This report covers a search for the share of Zn replaced by Cd that gives ZnO (zinc blende) a mean nearest-neighbour distance of 2.060 Å within 0.006 Å, based on SevenNet-0 calculations in SevenNet. The available settings are limited to 0, 25, 50, 75 and 100 %, and no runs are possible in between.

A first run at 25 % gives a value of 2.042 Å. Since the value is too low and one run does not show the trend, the next run is at 0 %. Result: 2.005 Å. Moving the other way, to 50 %, gives 2.072 Å. Between 25 % and 50 % there is no further setting to try, and the target of 2.060 Å sits between their results without either being close enough. The nearest value is 2.072 Å, from 50 %. Interpolation between the two points puts the target at about 40 %.